### The strain along [100] under uniaxial stress at which CdHgS2 (Cm) attains a prescribed uniaxial stress

Calculations with AM05 in SIESTA 5.4.2 are used to find the strain along [100] under uniaxial stress at which the uniaxial stress of CdHgS2 (Cm) matches 0.5 GPa, with a tolerance of 0.1 GPa. Runs were possible at -1, -0.5, +0.5 and +1 % only, and the discussion below is confined to these settings.

At +0.5 %, the initial calculation yields a value of 0.2 GPa.

At +1 %, the calculation gives 0.5 GPa. This setting was selected because the preceding value was too low and because more stretching needs more tensile stress.

The result agrees with the target of 0.5 GPa to within the tolerance, so no further runs are required.